The question for CaSiO3 (cubic perovskite) is at which pressure its band gap reaches 4.13 eV, within 0.03 eV. We answer it with AM05 calculations in Elk. The geometries were taken as relaxed with HSE06, a different method from the one used for these results. For this study, runs are limited to 0, 3, 6 and 9 GPa, with nothing in between.

We start at 9 GPa and get 4.49 eV.

Run one was already at the end of the range, and the value was too high. That leaves one direction to go, so the next run used 3 GPa. Result: 4.15 eV. That result is within the tolerance, which wraps up the search after two runs.